Calculations with LDA in GPAW are used to identify which of 15 films that contain gallium reaches an ionisation energy of 4.776 eV, within 0.090 eV, by taking the candidates one at a time. It should be kept in mind that the geometries come from a prior relaxation with PBEsol.

Earlier calculations give the band gap of each candidate, and these values are listed in the table below.

| candidate | crystal structure | film | band gap (eV) |
|---|---|---|---|
| Al2GaAs3(11-20) | P3m1 | 8.0 Å | 1.050 |
| GaTlAsP(11-20) | P3m1 | 10.2 Å | 0.598 |
| AlGa2As2N(100) | I-4m2 | 3.7 Å | 0.424 |
| Al2GaP2N(100) | Imm2 | 7.2 Å | 0.606 |
| GaInO3(100) | C2/m | 19.1 Å | 1.689 |
| AlGaO3(001) | C2/m | 11.1 Å | 1.871 |
| Ga3SbAsP(11-20) | P3m1 | 4.1 Å | 1.373 |
| GaSb(110) | – | 9 Å, Sb at the surface | 0.465 |
| GaIn2Sb3(100) | I-4m2 | 4.5 Å | 0.755 |
| Al5GaN6(10-10) | – | 9 Å, Al at the surface | 2.863 |
| GaN(110) | zinc blende | 4.8 Å | 1.290 |
| GaAgSe2(110) | I-42d | 6.3 Å | 1.346 |
| AlGaAsN(11-20) | P3m1 | 3.6 Å | 2.197 |
| Al2Ga2In2As3P3(10-10) | – | 7 Å, P at the surface | 1.169 |
| AlGaSbP(11-20) | P3m1 | 4.1 Å | 1.532 |

Earlier results for films that contain gallium show that those with a larger band gap mostly have a higher ionisation energy as well. This trend guides the choice of which candidate to try next.

We start with Al2Ga2In2As3P3(10-10), for which the calculation gives 5.472 eV.

Since the value lies above the target, we turn to a crystal with a smaller band gap, namely GaSb(110) with 0.465 eV, and obtain 4.735 eV.

This is within the tolerance around the target of 4.776 eV, so the crystal sought has been found.